Using PET-OMAD-S in UPET 0.3.1, I searched for the pressure at which TlBiS2 (R-3m) has an elastic constant C44 of 53.75 GPa, with a tolerance of 1.00 GPa. Because the available runs cover just 0, 2, 4 and 6 GPa, the question can only be answered to the resolution of these settings.

I started at 4 GPa, which gives 45.77 GPa. The result is too low, and a second point is needed to know which way to go. At 0 GPa the value is 28.97 GPa.

The last two runs, joined by a straight line, point to about 5.9 GPa. At 6 GPa, the closest setting to that, the value is 53.73 GPa. This meets the target: at 6 GPa the value is 53.73 GPa, after three runs in total.

For reference, every run is summarised in the following table in the order it was performed.

<table>
<tr><th>pressure (GPa)</th><th>C44 (GPa)</th></tr>
<tr><td>4</td><td>45.77</td></tr>
<tr><td>0</td><td>28.97</td></tr>
<tr><td>6</td><td>53.73</td></tr>
</table>